The question here is which of the 14 crystals of space group Pnnm comes to a shear modulus of 27 GPa, to within 5 GPa. Calculations are done one candidate at a time, with PET-MAD-S 1.6 in UPET 0.3.1. Previous calculations supply the mean nearest-neighbour distance of each candidate, shown in the table that follows.

```
candidate  mean nearest-neighbour distance (Å)
CuAuSn2                                   2.68
OsSe2                                     2.46
HfMoN2                                    2.23
FeAs2                                     2.36
NbMoN2                                    2.20
RuSe2                                     2.46
VMoN2                                     2.11
RuSb2                                     2.65
TiMoN2                                    2.15
ZrMoN2                                    2.24
CuIrGe2                                   2.52
RuAs2                                     2.46
FeSe2                                     2.37
OsAs2                                     2.46
```

The choice was guided by earlier results for crystals of space group Pnnm: where the mean nearest-neighbour distance is larger, the shear modulus is mostly lower.

Starting with RuSe2, the calculated shear modulus is 91 GPa. With the result too high, the next choice is CuAuSn2, which has a larger mean nearest-neighbour distance (2.68 Å). The calculation gives 24 GPa. CuAuSn2 gives 24 GPa and so meets the target. In all, two runs were needed.